We look for the biaxial strain in the (001) plane that brings the strain normal to the plane of Mn2Al3Co (P4/mmm) to 2.302 % (tolerance 0.500 %), calculating with PBEsol in VASP. Runs are restricted to -3, -1.5, +1.5 and +3 %, and no other settings can be requested.

A first run at −3 % yields 4.251 %. So far the result is too high. It is known that a crystal that is stretched in a plane usually gets thinner across it, so +1.5 % is the next setting to try. It gives −2.228 %.

A straight line through the two latest runs hits the target near −1.6 %, so the next run is at −1.5 %. It gives 2.018 %. This meets the target of 2.302 % within tolerance, and the search ends after three runs in total.

For reference, the runs described above are listed here in order of execution.

| strain (%) | normal strain (%) |
|---|---|
| −3 | 4.251 |
| 1.5 | −2.228 |
| −1.5 | 2.018 |